### Reaching a set mean nearest-neighbour distance in CuRh2Se4 (spinel) by changing the biaxial strain in the (001) plane

For CuRh2Se4 (spinel), which biaxial strain in the (001) plane brings the mean nearest-neighbour distance to 2.4304 Å, within 0.0020 Å? We calculate it with r2SCAN, using VASP. The settings we can actually compute are -1.6, -0.8, 0, +0.8 and +1.6 %, and no others.

The first calculation is at 0 %, and it gives 2.4198 Å. So far the result is too low. The physics helps here: stretching a crystal usually moves its atoms apart. Following that, we run +1.6 % and obtain 2.4348 Å. A linear estimate through the last two runs points to about +1.13 %. We run the nearest setting, +0.8 %, and obtain 2.4270 Å. The two neighbouring settings +0.8 % and +1.6 % give results on either side of 2.4304 Å, and both are outside the tolerance. +0.8 % is the nearer of the two, with 2.4270 Å. If we connect the two results with a straight line, it meets 2.4304 Å at about +1.15 %.